# Screening crystals of space group C2/m that contain carbon for a given minimum direct gap

The question is which of 8 crystals of space group C2/m that contain carbon reaches a minimum direct gap of 5.356 eV, with a tolerance of 0.090 eV. DD-r2SCANH calculations in VASP test one candidate at a time. The crystal structures were relaxed beforehand with r2SCAN.

Each candidate comes with a known mean atomic mass:

| candidate | mean atomic mass (u) |
|---|---|
| SrC2 | 37.2 |
| HgSn2C3N6 | 46.5 |
| BaC2 | 53.8 |
| Mg2HgC3N6 | 30.8 |
| CaC2 | 21.4 |
| Cd2HgC3N6 | 45.5 |
| MgC2 | 16.1 |
| Ca2HgC3N6 | 33.4 |

Within crystals of space group C2/m that contain carbon, mean atomic mass and minimum direct gap mostly move in opposite directions in earlier results, with a higher mean atomic mass giving a smaller minimum direct gap. This guides which candidate comes next.

The first calculation, for MgC2, gives 5.734 eV. The result is too high. Next is CaC2, whose mean atomic mass is higher at 21.4 u, and it gives 5.304 eV. This crystal meets the target within the tolerance, which ends the search.